# Candidates for a given electron affinity among films with (010) faces

The question addressed is which of 13 films with (010) faces has an electron affinity of 2.2 eV, within 0.1 eV. The electron affinity is calculated one candidate at a time with r2SCAN+D3(BJ) in VASP 6.6.1. Before the values were calculated, the structures were relaxed with r2SCAN. The following table lists the band gap of the candidates, taken from earlier calculations.

```json
[
  {"candidate": "Al5SbAs3P(010)", "crystal structure": "Cm", "film": "4.1 Å", "band gap (eV)": 2.271},
  {"candidate": "SiGe3(010)", "crystal structure": "Imm2", "film": "13.1 Å, H-capped", "band gap (eV)": 0.738},
  {"candidate": "BiSeI(010)", "crystal structure": "Pnma", "film": "4.2 Å", "band gap (eV)": 2.374},
  {"candidate": "Al3GaIn2As3P3(010)", "crystal structure": "Cm", "film": "18.2 Å", "band gap (eV)": 1.451},
  {"candidate": "Ga3AlN4(010)", "crystal structure": "Cm", "film": "7.9 Å", "band gap (eV)": 2.326},
  {"candidate": "AlIn2P3(010)", "crystal structure": "Cc", "film": "10.5 Å", "band gap (eV)": 1.867},
  {"candidate": "NaHO(010)", "crystal structure": "P2_1/m", "film": "15.2 Å", "band gap (eV)": 3.066},
  {"candidate": "AlIn2Sb2As(010)", "crystal structure": "Imm2", "film": "19.8 Å", "band gap (eV)": 0.679},
  {"candidate": "KClO3(010)", "crystal structure": "P2_1/m", "film": "16.8 Å", "band gap (eV)": 5.744},
  {"candidate": "GaIn2SbAs2(010)", "crystal structure": "Imm2", "film": "12.9 Å", "band gap (eV)": 0.827},
  {"candidate": "CaCl2(010)", "crystal structure": "Pnnm", "film": "9.7 Å", "band gap (eV)": 5.929},
  {"candidate": "Al3SbPN(010)", "crystal structure": "Cm", "film": "3.6 Å", "band gap (eV)": 2.152},
  {"candidate": "Na3BiO4(010)", "crystal structure": "P2/c", "film": "13.4 Å", "band gap (eV)": 1.453}
]
```

Among films with (010) faces, a larger band gap has mostly been found together with a smaller electron affinity in earlier results. The choice of the next candidate is guided by this.

1. A first calculation was made for Al5SbAs3P(010), giving 3.6 eV.
2. Since the result was too high, CaCl2(010) was chosen next for its larger band gap of 5.929 eV. A value of 2.2 eV was obtained.

This is the crystal that was looked for, and no further candidates are examined. In total, two runs were required.